### The pressure at which AlIn2As2P (Cm) reaches a set minimum direct gap

The target is a minimum direct gap of 1.033 eV for AlIn2As2P (Cm), with a tolerance of 0.020 eV. The setting varied is the pressure. Each run uses PBE in CP2K 2026.2. A prior relaxation with LDA provided the structures for these calculations. Calculations are available only at 0, 1.5, 3 and 4.5 GPa.

The starting point is 4.5 GPa. There the value is 1.151 eV. The first run used an extreme setting. Its value was too high. Only settings on one side remain. The next run uses 1.5 GPa. It gives 0.931 eV. A linear estimate from the last two runs puts the target near 2.9 GPa. The closest setting that can be used is 3 GPa. The run there gives 1.046 eV. The target of 1.033 eV is reached within the tolerance. The search ends after three runs.